To find the biaxial strain in the (11-20) plane for which the volume per atom of Zn2Cd3Se5 (R3m) equals 26.63 Å³ within 0.02 Å³, we run a series of r2SCAN calculations in VASP. Runs can be carried out at 0, +0.5, +1 and +1.5 % but not in between or beyond these settings.

Our first run is at 0 % and gives 26.36 Å³.

So far the value is too low. Since stretching a crystal usually gives it more volume, the next run moves to the side that this points to, with +0.5 %, and gives 26.50 Å³.

A linear estimate from the last two results puts the target near +0.96 %. We therefore run at +1 %, the closest available setting, and obtain 26.64 Å³.

Since this lies within the tolerance, no further runs are needed.